**Tuning of the minimum direct gap of InAs (zinc blende) by thickness of a film with (110) faces**

At which thickness of a film with (110) faces does the minimum direct gap of InAs (zinc blende) come to 1.536 eV, within 0.050 eV? This is answered by PBE calculations carried out in VASP 6.6.1. Runs are restricted to 4.4, 6.5, 8.7 and 10.9 Å, and no other settings can be used.

Starting at 10.9 Å, the result is 0.582 eV.

A result below the target was obtained at the very first setting, which lay at one end of the range. Only one direction was therefore left open, and 8.7 Å was run next, giving 0.789 eV.

The direction was right, but the change was too small. At 6.5 Å, further on, 0.835 eV is obtained.

The last step went the right way but not far enough, so 4.4 Å is tried next. It gives 1.529 eV.

This is within the tolerance, and the search ends.